Calculations with PBE+D3(BJ) in CP2K 2026.2 are used to find a pressure for AlGa2Sb3 (Imm2). At that setting, the mean nearest-neighbour distance should equal 2.6215 Å within 0.0040 Å. The choice of setting is limited. A run can be made at 0, 1.5, 3, 4.5 and 6 GPa only.

At 0 GPa, the starting point, the value is 2.6660 Å.

The current value is too high. We recall that pressure usually brings the atoms closer together. This points to 3 GPa as the next setting, and the calculation gives 2.6213 Å.

The result is close enough to 2.6215 Å. The search is complete after two runs.